Here the task is to find, among 13 hafnium-doped crystals that contain oxygen, a crystal whose change in volume per atom is 3.585 %, with a tolerance of 0.300 %. Each candidate is calculated separately with r2SCAN, running the unnamed code.

From earlier calculations I already know the distance to the site's neighbours of each candidate:

\begin{tabular}{lrrr}
\hline
candidate & crystal structure & defect & mean distance to neighbours (Å) \\
\hline
LaTaO4 & Cmc2\_1 & Hf-doped, cell of 24 atoms & 2.522 \\
LaVO4 & P2\_1/c & Hf-doped, cell of 24 atoms & 1.977 \\
LiLa2FeO6 & R-3 & Hf-doped, cell of 40 atoms & 2.438 \\
LaN3O6 & R3m & Hf-doped, cell of 50 atoms & 2.296 \\
Ga2O3 & C2/m & Hf-doped, cell of 30 atoms & 2.092 \\
Li2TaNbO6 & R3 & Hf-doped, cell of 40 atoms & 2.071 \\
LaYO3 & P-3m1 & Hf-doped, cell of 30 atoms & 2.230 \\
SrZrTeO6 & P312 & Hf-doped, cell of 54 atoms & 2.089 \\
Sr3V2O8 & R-3m & Hf-doped, cell of 26 atoms & 1.915 \\
ZnWO4 & P2/c & Hf-doped, cell of 24 atoms & 2.090 \\
LuTa2InO8 & P2 & Hf-doped, cell of 48 atoms & 2.106 \\
BaZrO3 & I4/mcm & Hf-doped, cell of 40 atoms & 2.091 \\
BaSrZr2O6 & I-42m & Hf-doped, cell of 40 atoms & 2.089 \\
\hline
\end{tabular}

Within hafnium-doped crystals that contain oxygen, earlier results point to a trend: the distance to the site's neighbours and the change in volume per atom mostly move in opposite directions. I choose the next candidate with this in mind.

1. For Hf-doped LuTa2InO8, the first candidate, I find -0.257 %.
2. The value falls short, so I look for a smaller distance to the site's neighbours and pick Hf-doped Sr3V2O8, at 1.915 Å. Its result is 3.789 %.

This is close enough to the target of 3.585 %, so I stop here with this crystal after two runs.